### Which biaxial strain in the (100) plane gives GaAl3As4 (Amm2) the wanted density

This search looks for the biaxial strain in the (100) plane at which the density of GaAl3As4 (Amm2) comes to 4.22 g/cm³, within 0.01 g/cm³, using GFN1-xTB in tblite 0.8.0. We can run calculations only at -2.4, -1.2, 0, +1.2 and +2.4 %.

We start at 0 % and obtain 4.20 g/cm³. The current result is too low, and stretching a crystal usually lowers its density. The next run therefore uses -2.4 % and yields 4.32 g/cm³. The target lies between the results at -2.4 % and 0 %, so the next run uses -1.2 %, between the two. It gives 4.26 g/cm³. Between -1.2 % and 0 % there is no further setting, and the target of 4.22 g/cm³ sits between their results. Neither is within the tolerance. The search reports 0 % as the closest, at 4.20 g/cm³, and estimates by a straight line that the target lies near -0.4 %.